Among 16 crystals of four elements, which one has a mean nearest-neighbour distance close to 2.1736 Å? We accept anything within 0.0400 Å. Each run is a MACE-MPA-0 calculation in MACE 0.3.16.

For each candidate, the mean atomic mass is already known. Here it is:

```
candidate     structure  mean atomic mass (u)
HfCd2SiO6            Cm                    53
NbW2CN2              Pm                    83
Ba2LaTi3O8       P4/mmm                    49
MgZn2CdSe4         P3m1                    73
GeSb2Te2Se2       I-4m2                   104
Pb2BiPO6         P4/mmm                    75
AlFePdRh           Pmmm                    73
Cd6TeSe2S3         P3m1                    88
EuZn2SeC           P3m1                    75
Ni3Pt5Si8Ge8     I4/mmm                    82
Bi4TeSO4           Cmmm                   106
BaLa3As3S         P-6m2                   101
InB2PN2            P3m1                    33
Sc2GaInSe6           R3                    75
Mg4SiSnO8          P2/m                    27
Sr4CuAgO8          C2/m                    46
```

Among crystals of four elements, earlier results link the two properties. A higher mean atomic mass mostly comes with a larger mean nearest-neighbour distance. That guides the next choice. Take AlFePdRh first. It gives 2.6225 Å. The result is too high, so the next mean atomic mass should be lower. Sr4CuAgO8 has 46 u. It gives 2.1239 Å. Fit a line through the two latest results. It suggests a mean atomic mass of roughly 49 u. Among the rest, Ba2LaTi3O8 is closest with 49 u. That gives 2.1606 Å. That result falls inside the tolerance. The search ends here with this crystal, after three runs.